The volume per atom of GaCuO2 (Cmc2_1) is to be brought to 11.779 Å³, within 0.007 Å³. The required biaxial strain in the (001) plane is found by runs with rev-vdW-DF2, done in VASP 6.6.1. No settings other than 0, +0.5, +1 and +1.5 % can be used for the runs.

The starting point is 0 %. There, 11.717 Å³ is found.

+0.5 % is chosen next. The reason is that the current value is too low and stretching a crystal usually gives it more volume. The run at +0.5 % gives 11.757 Å³.

A straight line through the last two results points to about +0.78 %. The closest available setting, +1 %, gives 11.794 Å³.

Between +0.5 % and +1 %, no further settings are available. The target of 11.779 Å³ falls between their results, but neither is within the tolerance. The closer value, 11.794 Å³, is given by +1 %. By a straight line between the two results, the target would be reached at about +0.80 %.